## Volume per atom of TiNi (P4/nmm) as a function of biaxial strain in the (001) plane

The question considered here is at which biaxial strain in the (001) plane the volume per atom of TiNi (P4/nmm) reaches 12.817 Å³, to within 0.020 Å³. It is answered by calculations with LDA in CP2K. The available settings are restricted to 0, +1, +2 and +3 %, and no intermediate values can be computed.

The initial run is made at +2 %. It gives 12.951 Å³. The next run uses 0 % and gives 12.680 Å³. This setting was chosen because the value so far was too high, and stretching a crystal usually gives it more volume. On a linear estimate from the preceding two runs, the target should be met near +1.0 %. The next run is at +1 %, the nearest setting available, and gives 12.812 Å³. The result is thus close enough to the target, and the search is complete after three runs.